The aim was to find the biaxial strain in the (100) plane at which the effective hole mass of Sr2CaTi2O7 (I4mm) came to 1.472 mₑ, within 0.006 mₑ. The runs used PBE in VASP 6.6.1. Only a fixed set of settings was available for the simulations: 0, +0.75, +1.5 and +2.25 %.

The initial run was made at +1.5 % and gave 1.415 mₑ.

That was too low, and a single run could not show which way to go, so a second run followed at +2.25 %. It gave 1.473 mₑ.

This result fell within the tolerance, so no further runs were needed. In all, the search took two runs.

Interpolated from the runs, the setting for exactly 1.472 mₑ came out at about +2.237 %.